### Searching films that contain chlorine for a target ionisation energy

Here the question is which of 12 films that contain chlorine gives an ionisation energy of 5.7 eV. A deviation of 0.1 eV is allowed. The ionisation energy is calculated candidate by candidate, using PBE+D3(BJ) in VASP 6.6.1. The geometries were not relaxed in this step. They had been relaxed with PBEsol before. Each candidate's band gap comes from an earlier calculation. The table gathers these values.

| candidate | crystal structure | film | band gap (eV) |
|---|---|---|---|
| Cd2PCl(11-20) | P3m1 | 4.3 Å | 1.980 |
| BaCl2(010) | Pnma | 9.3 Å | 5.079 |
| Mg2BrCl3(11-20) | P-6m2 | 10.8 Å | 3.019 |
| Cu5Br2Cl3(110) | – | 9 Å, Br at the surface | 1.125 |
| Na2BrCl(110) | P4/mmm | 8.7 Å | 4.664 |
| CsRbCl2(110) | P4/mmm | 6.7 Å | 4.575 |
| Rb2CdCl4(100) | I4/mmm | 13.0 Å | 3.215 |
| Cu5Cl3F2(110) | – | 9 Å, F at the surface | 0.705 |
| KClO4(001) | Pnma | 3.6 Å | 5.529 |
| CuCl(110) | – | 9 Å, Cl at the surface | 1.187 |
| Cu5I2Cl3(110) | – | 9 Å, I at the surface | 0.865 |
| Na3Ag2Cl5(010) | Immm | 11.0 Å | 2.160 |

The choice is guided by earlier results. In films that contain chlorine, the band gap and the ionisation energy mostly rise together. A larger band gap points to a higher ionisation energy.

First comes Cu5Br2Cl3(110). Its result is 5.1 eV. Too low. The next candidate needs a larger band gap. That is Cd2PCl(11-20), at 1.980 eV. Its result is 5.7 eV. That is close enough to 5.7 eV. So this crystal is the answer. It took two runs.